The aim is to find which of 13 crystals of space group P3m1 has a net spin moment per atom of 0.5 μB, within 0.1 μB. The net spin moment per atom is calculated for one candidate at a time with LDA in FLEUR. The crystal structures were relaxed with PBE before these calculations. The table lists the density of states near the Fermi level of each candidate, taken from earlier calculations.

| candidate | DOS within 0.2 eV of the Fermi level (states/eV per atom) |
|---|---|
| NaNiCuS2 | 1.0 |
| Co2AgRh | 0.9 |
| Co2NiIr | 1.4 |
| NbCrW3N5 | 0.6 |
| CoPdPt | 1.2 |
| Co2AgIr | 0.9 |
| NaCoCuS2 | 0.8 |
| FeCo2Ni | 1.0 |
| AlCoAg | 0.8 |
| Co2NiRh | 1.3 |
| MnGeN2 | 0.5 |
| CoPdGe | 0.9 |
| CoNiPd | 1.3 |

In earlier results for crystals of space group P3m1, the density of states near the Fermi level and the net spin moment per atom mostly rise together: a higher density of states near the Fermi level comes with a larger net spin moment per atom. This is used to select candidates.

For the first candidate, FeCo2Ni, the net spin moment per atom comes out as 1.5 μB. The result is too high, so the next candidate has a lower density of states near the Fermi level: MnGeN2, at 0.5 states/eV per atom. It gives 0.5 μB. The value falls inside the tolerance. This is the crystal the search was for.